Problem: find the biaxial strain in the (001) plane for which the calculated band gap of Mg2TeSe (I-42d) lies within 0.01 eV of 4.37 eV. Method: GLLB-SC, in GPAW 26.7.0. A relaxation with r2SCAN preceded these calculations and provided the crystal structures. Only the following settings are available for runs: -1.2, 0, +1.2 and +2.4 %.

The run at 0 % comes first and gives 4.47 eV.

The first value lies above the target. To learn which way to move, we add a run at +1.2 %, giving 4.37 eV.

That is within the tolerance, and the search is complete.